Calculations with PBEsol, run in VASP 6.6.1, can tell us at which strain along [0001] under uniaxial stress the density of Cr3Mo3Si2 (R32) comes to 7.98 g/cm³, within a tolerance of 0.01 g/cm³. The calculations can only be carried out at a fixed set of settings, namely -3, -1.5, 0, +1.5 and +3 %.

A first calculation at 0 % yields 8.09 g/cm³. The value so far is too high. Since stretching a crystal usually lowers its density, the next setting to try is +1.5 %, on the side this points to. It gives 8.04 g/cm³. A linear estimate from the last two runs puts the target near +3.3 %. The nearest setting we can use is +3 %, and it yields 7.98 g/cm³. That result lies within the tolerance, and the search ends here, after three runs.